## A search over pressure for a target density in GaB3P2N2 (Amm2)

We want to find the pressure at which GaB3P2N2 (Amm2) has a density of 3.827 g/cm³, to within 0.006 g/cm³. The calculations are done with PET-OMat-S in UPET 0.3.1. The runs can only be carried out at the following settings: 0, 1.5, 3 and 4.5 GPa.

At 0 GPa, the first calculation gives 3.749 g/cm³. Known from physics: pressure raises the density. With the current value too low, the search moves to 1.5 GPa and obtains 3.790 g/cm³. A straight line through the two latest points gives about 2.9 GPa. We run the nearest available setting, 3 GPa, and get 3.828 g/cm³. Since this value is within the tolerance, we stop here, after three runs.